Among 8 films that contain germanium, we look for an electron affinity of 4.4 eV within 0.1 eV, running WC calculations in SIESTA for one candidate at a time.

Earlier calculations give the mean nearest-neighbour distance for each candidate, as the table lists.

```json
[
  {"candidate": "ZnCu2GeSe2S2(010)", "crystal structure": "Pmn2_1", "film": "13.2 Å", "mean nearest-neighbour distance (Å)": 2.295},
  {"candidate": "Ge4SnTe4S(11-20)", "crystal structure": "R3m", "film": "4.2 Å", "mean nearest-neighbour distance (Å)": 2.708},
  {"candidate": "GeO2(0001)", "crystal structure": "P3_121", "film": "9.4 Å", "mean nearest-neighbour distance (Å)": 1.768},
  {"candidate": "MgGeSb2(11-20)", "crystal structure": "P3m1", "film": "4.4 Å", "mean nearest-neighbour distance (Å)": 2.626},
  {"candidate": "Si2GeC(11-20)", "crystal structure": "P3m1", "film": "6.8 Å", "mean nearest-neighbour distance (Å)": 2.009},
  {"candidate": "Mg3Ge2O5(001)", "crystal structure": "–", "film": "10 Å, Ge at the surface", "mean nearest-neighbour distance (Å)": 2.076},
  {"candidate": "GeSnTe2(110)", "crystal structure": "P4/mmm", "film": "6.1 Å", "mean nearest-neighbour distance (Å)": 2.826},
  {"candidate": "GeSnO4(100)", "crystal structure": "Cmmm", "film": "6.5 Å", "mean nearest-neighbour distance (Å)": 1.918}
]
```

The search relies on earlier results for films that contain germanium, in which a larger mean nearest-neighbour distance mostly comes with a smaller electron affinity.

For GeSnO4(100), the first candidate, we get 7.2 eV. The last value lies above the target, so the next candidate needs a larger mean nearest-neighbour distance. We choose GeSnTe2(110) (2.826 Å), which gives 3.7 eV. The linear estimate through the last two points is a mean nearest-neighbour distance of 2.644 Å. The nearest candidate still open is MgGeSb2(11-20), with 2.626 Å. The result is 4.2 eV. Too low. We therefore turn to ZnCu2GeSe2S2(010), whose mean nearest-neighbour distance is smaller at 2.295 Å, and obtain 4.4 eV. The result identifies this crystal as the one sought, which completes the search.